The question is at which biaxial strain in the (001) plane the minimum direct gap of MgGa2GeN4 (Pmm2) comes to 2.41 eV, within 0.01 eV. It was answered by calculations with HSE06@PBE using GPAW 26.7.0. The geometries were taken from an earlier relaxation with PBEsol. Calculations can be performed only at the following settings: -2, -1, 0, +1 and +2 %.

The calculation at 0 %, the first of the series, gave 2.39 eV. As the value was too low and the direction of change was not yet known, a second run was made at -1 %. It gave 2.41 eV. The target of 2.41 eV was thus met within the tolerance, and no further runs were made.